I sought the pressure at which the maximum zone-centre phonon frequency without LO shift of KCdI3 (cubic perovskite) reaches 171.63 cm⁻¹ within 5.00 cm⁻¹, using r2SCAN calculations in VASP 6.6.1. Calculations can be carried out only at the following settings: 0, 2, 4, 6 and 8 GPa.

I started the search at 0 GPa, which gave 114.91 cm⁻¹. My first run, at an end of the range of settings, fell short of the target. With every remaining setting on one side of it, I continued with 2 GPa and obtained 145.74 cm⁻¹. From a linear estimate through the last two points, the target should lie at roughly 3.7 GPa. I chose 4 GPa as the nearest available setting, which gave 169.37 cm⁻¹. This is close enough to 171.63 cm⁻¹ to fall within the tolerance, so no further runs were needed.